# Search over biaxial strain in the (0001) plane for a target band gap in ScAlBi2O6 (R3)

We run VASP with SCAN at several values of the biaxial strain in the (0001) plane until the band gap of ScAlBi2O6 (R3) lies within 0.004 eV of 3.260 eV. Runs are possible only at 0, +1, +2 and +3 %, and the search therefore stays within this set.

We start at 0 % and obtain 3.280 eV.
An extreme setting opens the search, and its result exceeds the target. The remaining candidates therefore all lie on one side. The protocol now runs +1 % and records 3.260 eV.
This is close enough to the target of 3.260 eV, and the protocol ends after two runs.